MACE-MPA-0 calculations with MACE 0.3.16 locate the biaxial strain in the (100) plane giving Ta2AsP (Imm2) a mean nearest-neighbour distance of 2.538 Å (tolerance 0.001 Å). Calculations are available only at -0.8, 0, +0.8 and +1.6 %.

We begin at 0 % and obtain 2.544 Å. Because stretching a crystal usually moves its atoms apart, a value that is too high points to -0.8 %. It gives 2.538 Å. With this result within tolerance, the search for 2.538 Å ends.